Calculations with PET-MAD-S 1.6 in UPET 0.3.1 seek the strain along [010] under uniaxial stress at which the transverse strain of AlIn3P4 (Amm2) equals -0.3 %, within 0.1 %. Calculations are available only at -2, -1, +1 and +2 %.

The search starts at -2 %. This gives 0.6 %.

So far the value was too high. The search moved to -1 % because a crystal that is stretched in one direction usually shrinks across it. This run gave 0.3 %.

A straight line through the last two runs reaches the target at about +1.0 %. The nearest available setting is +1 %. It gives -0.3 %.

This is within the tolerance, and the search ended.